A wanted formation energy among crystals that contain iodine

A formation energy of -1.159 eV/atom is wanted, within 0.060 eV/atom. The candidates are 11 crystals that contain iodine. Each is calculated in turn, with PET-OMat-S in UPET. Earlier work provides mean nearest-neighbour distance for each candidate, as listed in the following table.

```
candidate    structure  mean nearest-neighbour distance (Å)
Ca2MgZnI2N2       Cmm2                                 2.31
AgAuI2          I4/mcm                                 2.99
Cu2IN               C2                                 2.05
CsGeI3          P2_1/m                                 3.01
SrLi4Se2I2      P4/mmm                                 2.72
Ca2SbI            P3m1                                 3.12
Na3LiI4           R-3m                                 3.18
Cs2LiSbI6        Fm-3m                                 3.28
Cs2LiSbI6         Amm2                                 3.15
KPtS6I           P-31m                                 2.57
CsRbCdSnI6          Pm                                 3.19
```

Among crystals that contain iodine, a larger mean nearest-neighbour distance has mostly been found together with a lower formation energy. The choice of candidates is guided by this.

First, CsGeI3 is calculated. The result is -0.959 eV/atom.

The value is too high. The next candidate, Cs2LiSbI6 (Amm2), has a larger mean nearest-neighbour distance (3.15 Å). For it, -1.098 eV/atom is obtained.

The target is placed at a mean nearest-neighbour distance of about 3.21 Å by a straight line. The nearest candidate left is CsRbCdSnI6, with 3.19 Å. It gives -1.058 eV/atom.

Against the rule of thumb, CsRbCdSnI6 led away from the target. Clearly, the mean nearest-neighbour distance does not decide everything. Further candidates are tried. Since the value is too high, the next candidate should have a larger mean nearest-neighbour distance. We take Cs2LiSbI6 (Fm-3m), with 3.28 Å, which gives -1.133 eV/atom.

This crystal meets the requirement. The search is finished after four runs.